We looked for the biaxial strain in the (0001) plane at which the band gap of LiAlS2 (P3m1) comes to 3.157 eV, give or take 0.020 eV. All runs were done with G0W0@PBE in VASP. For the structures, we relied on a prior relaxation with PBEsol. The available runs cover -3, -1.5, 0, +1.5 and +3 %, and nothing in between or beyond.

We start at -3 %, which gives 3.459 eV. An extreme setting was tried first. The value there is too high. Only one direction is left open. Setting -1.5 % is run next. It yields 3.388 eV. Going by a straight line through the last two runs, the target should be at about +3.4 %. Running at the nearest setting, +3 %, gives 3.026 eV. A linear estimate from the last two runs points to about +1.4 %. We use +1.5 %, the closest setting available, and get 3.168 eV. That result is within the tolerance, which ends the search.